## Finding the number of layers that gives SnS2 (P6_3mc) a chosen band gap

Here the number of layers serves as the setting to be tuned. The goal is a band gap of 2.384 eV for SnS2 (P6_3mc), within 0.020 eV, as calculated with HSE06@PBE in GPAW. Each crystal structure had first been relaxed using PBE+D3(BJ). The search is restricted to 1, 2, 3 and 5 layers, since runs are possible at these settings alone.

Starting at 2 layers, the calculation returns 2.235 eV.
The value falls short of the target. A second setting, 5 layers, is tried to see how the result responds. It gives 2.001 eV.
The search must go the other way. The run at 1 layer gives 2.387 eV.
This value is within the tolerance. The search ends after three runs.